The strain along [100] under uniaxial stress at which WO3 (P2_1/c) reaches a target volume per atom

To find the strain along [100] under uniaxial stress giving WO3 (P2_1/c) a volume per atom of 14.24 Å³ (tolerance 0.01 Å³), a series of PBE calculations was carried out in VASP. Results can only be obtained for -2.4, -1.6, -0.8 and 0 %.

At 0 %, the first calculation gives 14.34 Å³. At this stage the result is too high. It is known that stretching a crystal usually gives it more volume, so the search moved to −0.8 %, which gave 14.32 Å³. Continuing in the same direction, the next run at −1.6 % gives 14.24 Å³. The result is within the tolerance, and no further runs are needed.

Below is the full set of runs, listed in the order performed.

```
strain (%)  volume per atom (Å³)
0                          14.34
−0.8                       14.32
−1.6                       14.24
```